**Finding the biaxial strain in the (0001) plane that gives HfVS4 (P-3m1) a desired in-plane stress**

Using VASP with PBE+D3(BJ), we looked for the biaxial strain in the (0001) plane at which HfVS4 (P-3m1) attains an in-plane stress of −1.6 GPa, accepting results within 0.3 GPa. Runs are available at -2, -1, +1 and +2 % and at no other settings.

A first run at +1 % returns 1.6 GPa.

The value so far is too high. Since more stretching needs more tensile stress, the next run moved to −1 %, which gave −1.7 GPa.

This meets the target of −1.6 GPa within the tolerance, which concludes the search.